# Setting the formation energy of Zn2Al3GaO8 (R-3m) through adjustment of the share of Al replaced by In

Using VASP with PBE, a series of runs is made to locate the share of Al replaced by In at which the formation energy of Zn2Al3GaO8 (R-3m) matches -1.96 eV/atom to within 0.06 eV/atom. It should be borne in mind that the workflow permits runs at 0, 33.3, 66.7 and 100 % alone.

Starting at 66.7 % yields -1.81 eV/atom. The value is too high. With only one point there is no indication of direction, so a second run follows at 0 %, giving -2.41 eV/atom.

The target therefore lies between the results at 0 % and 66.7 %, so the next run is at 33.3 %, between the two. It gives -2.09 eV/atom. The target of -1.96 eV/atom falls between the results for 33.3 % and 66.7 %, two neighbouring settings, and outside the tolerance of both. The search therefore closes with no setting found. The nearest result is -2.09 eV/atom, from 33.3 %, and a straight-line estimate places the target at about 49 %.